For BN (wurtzite), the biaxial strain in the (0001) plane is to be found at which the maximum zone-centre phonon frequency without LO shift equals 1098.3 cm⁻¹ to within 2.0 cm⁻¹. The question is answered by calculations with PET-OMAD-S, using UPET. No settings other than -0.75, 0, +0.75 and +1.5 % were considered in the calculations.

At +0.75 %, the first run yields 1117.0 cm⁻¹. As the value is too high and a single run gives no direction, a further run at +1.5 % is required. It gives 1099.1 cm⁻¹. The target 1098.3 cm⁻¹ is thereby reached within the tolerance, and no further runs were made.